## Searching crystals that contain oxygen for a given density

The question now is which of 11 crystals that contain oxygen has a density of 3.5 g/cm³, to within 0.1 g/cm³. I calculate the density with PBE+D3(BJ) in VASP 6.6.1, one candidate at a time.

The table below lists the mean atomic mass of each candidate, which is already known.

\begin{tabular}{lr}
\hline
candidate & mean atomic mass (u) \\
\hline
HfO2 (CdI2 type) & 70.2 \\
Ga2O3 (P-3m1) & 37.5 \\
SiO2 (CdI2 type) & 20.0 \\
CuO2 (P4/mmm) & 31.8 \\
NaCrO2 (R-3m) & 26.7 \\
H2CNO (P2\_1/c) & 8.8 \\
CrO2 (CdI2 type) & 28.0 \\
CoO (rock salt) & 37.5 \\
Al2O3 (Pmm2) & 20.4 \\
La2O3 (P-3m1) & 65.2 \\
BaTiO3 (cubic perovskite) & 46.6 \\
\hline
\end{tabular}

I rely on a pattern seen earlier for crystals that contain oxygen: those with a higher mean atomic mass mostly show a higher density.

My first choice is La2O3, with a result of 6.7 g/cm³.

The result is too high. The next candidate should have a lower mean atomic mass, so I take CuO2, with 31.8 u, and obtain 4.0 g/cm³.

A linear estimate from the last two runs gives a mean atomic mass of about 25.6 u. The closest candidate still available is NaCrO2, at 26.7 u, and it comes out at 4.3 g/cm³.

The result for NaCrO2 moved away from the target, against the rule of thumb, so the mean atomic mass is not all that matters. I carry on with the search. Since the value lies above the target, I choose a crystal with a lower mean atomic mass. This is SiO2 (20.0 u), which gives 3.5 g/cm³.

That is within the tolerance, so this is the crystal I was looking for.